Which biaxial strain in the (0001) plane gives Zn2CdS3 (R3) a density of 4.289 g/cm³, allowing 0.010 g/cm³? The answer comes from calculations with PET-MAD-S 1.6, run in UPET. Runs can only be done at -2, -1, 0, +1 and +2 %. Nothing in between is available.

The first run, at 0 %, gives 4.387 g/cm³.

We know that stretching a crystal usually lowers its density. With the value so far too high, the next setting to try is +1 %. It gives 4.335 g/cm³.

The linear estimate from the last two runs puts the target near +1.9 %. We run at +2 %, the closest setting, and obtain 4.282 g/cm³.

That is close enough to the target of 4.289 g/cm³, so the search stops here after three runs.